Screening films that contain indium by work function

Which of 10 films that contain indium reaches a work function of 4.06 eV, within 0.02 eV? We answer this with WC in SIESTA, calculating one candidate at a time. From earlier calculations, the mean nearest-neighbour distance of every candidate is known:

| candidate | crystal structure | film | mean nearest-neighbour distance (Å) |
|---|---|---|---|
| GaInBi2(11-20) | R-3m | 4.3 Å | 2.87 |
| In5Bi3Sb2(100) | – | 12 Å, Sb at the surface | 3.08 |
| InAuSn2(110) | – | 7 Å, In at the surface | 3.02 |
| InBi(110) | zinc blende | 14.5 Å | 2.92 |
| In2CdSn3(010) | – | 10 Å, Cd at the surface | 3.10 |
| InPdSn(010) | – | 7 Å, Sn at the surface | 2.83 |
| InAg5(10-10) | – | 7 Å, In at the surface | 2.85 |
| CaIn2Cd3Au6(110) | – | 7 Å, In at the surface | 2.91 |
| InCu2Au3Sn6(110) | – | 7 Å, Cu at the surface | 2.82 |
| GaInPd(010) | – | 7 Å, Ga at the surface | 2.70 |

In earlier results, films that contain indium whose mean nearest-neighbour distance is larger mostly show a work function that is smaller. The choice of candidates relies on this.

First, we calculate CaIn2Cd3Au6(110) and obtain 4.41 eV.

That is too high, so the next candidate has a larger mean nearest-neighbour distance: In2CdSn3(010), at 3.10 Å. It gives 3.90 eV.

A straight line through the last two results puts the target at a mean nearest-neighbour distance of about 3.04 Å. Among the remaining candidates, InAuSn2(110) comes nearest (3.02 Å), and it gives 4.06 eV.

After three runs, InAuSn2(110) reaches 4.06 eV, within the tolerance.